# Dependence of the lattice parameter b of Al4B4AsN7 (Pm) on share of N replaced by C

The share of N replaced by C at which Al4B4AsN7 (Pm) has a lattice parameter b of 2.895 Å (tolerance 0.003 Å) is determined from a series of rVV10 calculations with the unnamed plane-wave code. Calculations are available only at 0, 3.57, 7.14 and 14.29 %.

An initial calculation at 14.29 % gives 2.828 Å. Run 1 was placed at a boundary setting and returned a value below the target. All remaining candidates lie on one side of it. The next run, at 7.14 %, returned 2.862 Å. A straight line through the last two runs reaches the target at about 0.2 %. The nearest available setting is 0 %, which gives 2.897 Å. The deviation from the target 2.895 Å is within the tolerance, so the search stops here.